This search goes through 13 crystals that contain tin to find one with a minimum direct gap of 2.45 eV within 0.10 eV. The calculations use r2SCAN in the unnamed plane-wave code, one crystal at a time.

Previous calculations have established the formation energy of each candidate. These values are collected here.

```
candidate   structure  formation energy (eV/atom)
Ca3SnSe4         Pmmm                     -1.8238
SnAs2H5CI3       Amm2                      0.1590
Ti2SnPb3O9         Cm                     -2.2158
Si4Ge5Sn        I-4m2                      0.0520
Ti2SnPb3O9       Pmm2                     -2.2166
BaZr2SnO6       I-42m                     -3.0571
Sr3SnSe          P3m1                     -1.0404
Ag2SnSeS2      Cmc2_1                     -0.3190
HfSnS4           Imma                     -1.1116
ZrSnPb2O6      P4/mmm                     -2.1120
Mg2SnSe3        P-3m1                     -1.0639
SiGe2SnO8        Cmm2                     -2.0248
BaSn2PbO6      P4/mmm                     -2.0042
```

For crystals that contain tin, previous results indicate that the minimum direct gap is mostly smaller where the formation energy is higher. This trend is used to choose candidates.

For HfSnS4, the first crystal calculated, the result is 0.76 eV. Since the value is too low, the next candidate is BaZr2SnO6, with a lower formation energy of -3.0571 eV/atom. Its result is 3.04 eV. From a linear estimate through the last two results, the target lies near a formation energy of -2.5537 eV/atom. The closest remaining candidate is Ti2SnPb3O9 (Pmm2), at -2.2166 eV/atom, which gives 2.51 eV. This crystal is the one sought, and the search ends with three runs in total.